We want to find, among 9 crystals that contain indium, one with a mean nearest-neighbour distance of 2.559 Å, give or take 0.020 Å. Candidates are calculated one after another with MACE-MPA-0 in MACE.

For every candidate, the mean atomic mass is known in advance and is listed below.

```
candidate    structure  mean atomic mass (u)
Sr2TaInO6        Fm-3m                    57
V4InAuSe8        F-43m                    82
Al2In3SbAs4        R3m                    82
Ga2In3AsN4        Imm2                    61
InCd2AsO2       I4/mmm                    74
InNi            P6/mmm                    87
Ga2In2AsP3        Amm2                    67
Zn3In             Pmm2                    78
Al2GaInN4         P3m1                    37
```

For crystals that contain indium, previous results suggest that the mean nearest-neighbour distance is usually larger when the mean atomic mass is higher. This steers the search. For Ga2In3AsN4, the first candidate, the calculated mean nearest-neighbour distance is 2.137 Å. This is below the target, so we move to a crystal with a higher mean atomic mass, namely InNi (87 u), which gives 2.651 Å. This is above the target, so we move to a crystal with a lower mean atomic mass, namely V4InAuSe8 (82 u), which gives 2.550 Å. This is the crystal in question, found after three runs.